The task is to find the pressure at which Si2N2O (Cmc2_1) has a lattice parameter c of 4.74 Å, to within 0.01 Å. Each run uses LDA in SIESTA 5.4.2. Runs can only be done at 0, 4, 8 and 16 GPa. Nothing in between is available.

A first run at 0 GPa gives a value of 4.81 Å. The value so far is too high. Since pressure usually shortens the lattice parameters, the next run moves to 8 GPa, which gives 4.71 Å. A straight line through the last two runs reaches the target at about 5.6 GPa. The nearest available setting is 4 GPa, which gives 4.76 Å. The search ends without a setting inside the tolerance. 4.74 Å falls between the results for 4 GPa and 8 GPa. Closest: 4 GPa, with 4.76 Å. Interpolating linearly between the two gives roughly 5.6 GPa.